# Finding a crystal with a chosen elastic constant C11 among crystals that contain tin

We have 9 crystals that contain tin, and we want to find one with an elastic constant C11 of 34 GPa, within 7 GPa. The elastic constant C11 is calculated with MACE-MPA-0 in MACE, one candidate at a time.

The following table gives one value per candidate: its mean nearest-neighbour distance, as found in earlier calculations.

```
candidate    structure  mean nearest-neighbour distance (Å)
Ba3HfSn2O9      P4/mmm                                 2.26
PtSn3Te8         P-3m1                                 2.86
Sn6SeS5          P-3m1                                 2.94
In5Sn              R32                                 3.37
Ni2CuSn           P3m1                                 2.55
Cu3Ag3Sn2          R3m                                 2.74
NiCuSn2           P3m1                                 2.59
CdSnPb4Te6       P-3m1                                 3.20
Zn3CdSiSnO8        R3m                                 1.91
```

When we choose among the candidates, a pattern from earlier results helps. In crystals that contain tin, those with a larger mean nearest-neighbour distance mostly have a lower elastic constant C11. Our first choice is Zn3CdSiSnO8, and the calculation gives 204 GPa. Since the value exceeds the target, the next candidate should have a larger mean nearest-neighbour distance. The calculation for Cu3Ag3Sn2, whose mean nearest-neighbour distance is 2.74 Å, gives 95 GPa. From a straight line through the two most recent results, we aim for a mean nearest-neighbour distance of about 3.20 Å. The nearest candidate left is CdSnPb4Te6, at 3.20 Å, and the calculation gives 57 GPa. The result is above the target. Moving to a larger mean nearest-neighbour distance leads to In5Sn, whose mean nearest-neighbour distance is 3.37 Å. The calculation gives 34 GPa. We can stop here: this crystal meets the target of 34 GPa.